**Finding the biaxial strain in the (0001) plane that gives ZnGeN2 (R-3m) the wanted density**

Which biaxial strain in the (0001) plane gives ZnGeN2 (R-3m) a density of 7.44 g/cm³, within 0.03 g/cm³? Calculations with PBEsol in VASP will tell us. The runs available to us cover -2.4, -1.2, 0, +1.2 and +2.4 %, and nothing in between.

We start at +1.2 % and get 7.12 g/cm³. We are too low at this point. The physics helps here: stretching a crystal usually lowers its density. So we move to −1.2 %, and that gives 7.39 g/cm³. The last step helped, but only partly, so we push on to −2.4 % and get 7.53 g/cm³. That leaves us with no match. The neighbours −2.4 % and −1.2 % straddle 7.44 g/cm³ without either meeting the tolerance. Closest is −1.2 %, with 7.39 g/cm³. If we just draw a straight line between their results, it reaches 7.44 g/cm³ around −1.6 %.